# Finding the biaxial strain in the (11-20) plane that gives In7Te10 (R32) a chosen density

At which biaxial strain in the (11-20) plane does the density of In7Te10 (R32) come to 5.51 g/cm³, within 0.02 g/cm³? We determine this with PET-MAD-S 1.6 in UPET 0.3.1. The available settings are -2.4, -1.2, 0, +1.2 and +2.4 %, and no others.

We start at -2.4 % and obtain 5.60 g/cm³.

The current result is too high. It is known that stretching a crystal usually lowers its density. The search accordingly steps to -1.2 %, where the value becomes 5.51 g/cm³. This is close enough to the target of 5.51 g/cm³, which ends the search after two runs.